**A search among crystals of space group Fm-3m for a chosen linear thermal expansion coefficient at 300 K**

I sought, among 10 crystals of space group Fm-3m, a crystal with a linear thermal expansion coefficient at 300 K of 17.8 ×10⁻⁶/K within 0.5 ×10⁻⁶/K. The linear thermal expansion coefficient at 300 K was computed with PBEsol in VASP, one candidate at a time.

For each candidate I already have the bulk modulus from previous calculations, which the following table lists.

\begin{tabular}{lr}
\hline
candidate & bulk modulus (GPa) \\
\hline
Na3Sb & 22.59 \\
VW3 & 296.34 \\
TaW3 & 297.05 \\
W3Mo & 315.65 \\
LaYSn6 & 64.17 \\
KW3 & 173.89 \\
TaNbIr6 & 354.18 \\
NbW3 & 289.62 \\
NbVIr6 & 351.12 \\
Ta3W & 234.66 \\
\hline
\end{tabular}

Among crystals of space group Fm-3m, a higher bulk modulus has mostly gone together with a smaller linear thermal expansion coefficient at 300 K in earlier results, and I let this guide my choice. The search starts with KW3. Its linear thermal expansion coefficient at 300 K is 11.0 ×10⁻⁶/K. Too low. The next choice is therefore LaYSn6, with a lower bulk modulus of 64.17 GPa. Its result is 17.9 ×10⁻⁶/K. The search is over: this is the crystal that meets the target of 17.8 ×10⁻⁶/K.